Which biaxial strain in the (001) plane brings the band gap of Cu2B2SeS3 (C2) to 2.884 eV, give or take 0.009 eV? The calculations below, done with DD-RSH-CAM in VASP 6.6.1, settle it. The crystal structures had been relaxed with r2SCAN before these calculations. Settings other than -2, -1, 0, +1 and +2 % could not be run, so only those values are covered.

The first run, at 0 %, gives 2.932 eV. That is too high, and one run doesn't show which way to go, so the second run is at −1 %. It gives 2.880 eV.

With that, the target is met within tolerance and no further runs are needed. To hit 2.884 eV exactly, interpolation between runs suggests about −0.92 %.